This example searches 15 crystals that contain nitrogen for a mean nearest-neighbour distance of 2.9227 Å, within 0.0300 Å. Using VASP 6.6.1 with r2SCAN, we calculate the candidates one by one. We start from the mean atomic mass, which is known for all candidates. It is listed here:

| candidate | mean atomic mass (u) |
|---|---|
| HfTiTa2N4 (P2/m) | 81 |
| GaN (rock salt) | 42 |
| Al2GaB3N6 (P3m1) | 20 |
| CuAgC4N6 (Amm2) | 25 |
| GaIn5As2N4 (P31m) | 71 |
| Si2GeSn3N8 (Pm) | 43 |
| W3Mo5N8 (C2/m) | 71 |
| HfTi3Nb2N6 (P4/mmm) | 49 |
| ZrHfTiN3 (P2_1/m) | 60 |
| ZrGeN2 (P-6m2) | 48 |
| Al3InP3N (Pmm2) | 38 |
| Sc3In2N5 (I4/mmm) | 43 |
| TaSN (P2_1/c) | 76 |
| Ba3PN (Pm-3m) | 91 |
| Sc3AlN4 (Cmmm) | 27 |

For crystals that contain nitrogen, a higher mean atomic mass has mostly gone together with a larger mean nearest-neighbour distance in earlier results. We use this to decide which candidate to try.

For the first candidate, Si2GeSn3N8, the mean nearest-neighbour distance is 1.8406 Å. Below the target: a higher mean atomic mass is needed, and Ba3PN, at 91 u, gives 2.9113 Å. This matches the target within the tolerance, so this crystal is the one we were looking for.